**Selecting one of the crystals that contain tin by its effective hole mass**

This section looks for an effective hole mass of 1.12 mₑ among 14 crystals that contain tin, with a tolerance of 0.04 mₑ. Calculations use PBE in CP2K and are done one by one. The geometries used here come from a prior LDA relaxation.

The minimum direct gap of each candidate is known from earlier calculations:

| candidate | structure | minimum direct gap (eV) |
|---|---|---|
| Si5SnC6 | P3m1 | 2.4 |
| Si4SnC5 | R3m | 2.8 |
| Ti2SnPbO6 | P4/mmm | 1.2 |
| Hf2AgIrSn2 | R3m | 1.3 |
| SnSiO4 | I4_1md | 2.5 |
| ZrTiSn2O6 | P4mm | 1.6 |
| MgCdSn2O4 | P4mm | 1.3 |
| Sr3Ti2SnO9 | P-3m1 | 2.8 |
| HfSiGeSnO8 | I-4m2 | 2.6 |
| TaSn2BiO6 | I4/m | 1.7 |
| Li2SnBiAsS6 | P3 | 1.3 |
| SrSnS2 | P2_1/c | 1.2 |
| ZrSnPb2O6 | P4/mmm | 2.4 |
| SrTiSnPbO6 | I-4 | 2.8 |

The choice is guided by earlier results for crystals that contain tin. In these, the effective hole mass is mostly larger where the minimum direct gap is larger.

The search begins with Hf2AgIrSn2. The calculated effective hole mass is 0.41 mₑ.

The value is below the target, so we pick a larger minimum direct gap. Si5SnC6 has 2.4 eV and gives 0.62 mₑ.

Too low. Next is Sr3Ti2SnO9, whose minimum direct gap is larger at 2.8 eV. The result is 1.09 mₑ.

This crystal matches the target. No further candidates are needed.